Searching crystals that contain oxygen for a wanted mean nearest-neighbour distance

The question was which of these 10 crystals that contain oxygen has a mean nearest-neighbour distance of 1.963 Å, give or take 0.008 Å. I ran the candidates one by one with MACE-MPA-0 in MACE.

For guidance I used the mean atomic mass, which is known for all of them:

```
candidate           mean atomic mass (u)
YAsO4 (I4_1/amd)                   37.97
ZrHfO4 (Pc)                        55.62
LuYAl2O6 (R32)                     41.38
Li12Au4SO11 (Amm2)                 38.54
LiInO (P4/mmm)                     45.92
YAlO3 (R-3)                        32.78
La2VCrO6 (P4/mmm)                  47.68
Zr2Hf3O10 (I4/mmm)                 58.53
YAlO3 (I4/mcm)                     32.78
Zr3TiO8 (Pm-3m)                    37.46
```

Earlier results help here. For crystals that contain oxygen, those with a higher mean atomic mass mostly show a larger mean nearest-neighbour distance. So the mean atomic mass guides the search.

The first run was for Zr2Hf3O10. It gave a mean nearest-neighbour distance of 2.206 Å. Too high. Next was LuYAl2O6, with a lower mean atomic mass of 41.38 u. The result was 1.963 Å. This one fits, so I stopped here.